Using PET-OMat-S in UPET 0.3.1, the volume per atom is calculated candidate by candidate until one of the 13 crystals that contain beryllium comes within 0.7 Å³ of 8.8 Å³.

Below, each candidate is shown with its mean atomic mass, which is available in advance.

<table>
<tr><th>candidate</th><th>structure</th><th>mean atomic mass (u)</th></tr>
<tr><td>MnBe2</td><td>P6_3/mmc</td><td>24</td></tr>
<tr><td>MgBe4CdTe6</td><td>P3</td><td>78</td></tr>
<tr><td>MgBeCd2Se4</td><td>Pmm2</td><td>72</td></tr>
<tr><td>Be6TeSe5</td><td>Cm</td><td>48</td></tr>
<tr><td>MgBe3Ge4P8</td><td>C2</td><td>37</td></tr>
<tr><td>Be2Cd3TeS4</td><td>I-4m2</td><td>61</td></tr>
<tr><td>BeGeAs2</td><td>R3m</td><td>58</td></tr>
<tr><td>BeCd3O4</td><td>I-42m</td><td>51</td></tr>
<tr><td>ZrBeSi</td><td>P6_3/mmc</td><td>43</td></tr>
<tr><td>ZrBe12</td><td>I4/mmm</td><td>15</td></tr>
<tr><td>Be6Te5Se</td><td>Cm</td><td>64</td></tr>
<tr><td>MgBe2P2</td><td>P-3m1</td><td>21</td></tr>
<tr><td>ZnBePbSe3</td><td>P3m1</td><td>86</td></tr>
</table>

Among crystals that contain beryllium, a higher mean atomic mass has mostly gone with a larger volume per atom in earlier results, and the search uses this as a guide.

The first candidate is MgBe4CdTe6, and its volume per atom comes out as 26.6 Å³.

With the result too high, ZrBe12 follows, having a lower mean atomic mass of 15 u. It gives 9.1 Å³.

With this result, the search has found its crystal.